We want the minimum direct gap of GeO2 (rutile) to come to 2.44 eV, give or take 0.02 eV, and we look for the thickness of a film with (101) faces that does this. Each run is an r2SCAN calculation in VASP 6.6.1. Keep in mind that runs are possible only at 4.8, 7.3, 9.7 and 12.1 Å.

The starting run at 7.3 Å comes out at 2.83 eV.

The value is above the target, but one run does not show the direction. So we try 12.1 Å, which gives 2.45 eV.

This is close enough to 2.44 eV, so the search is complete after two runs.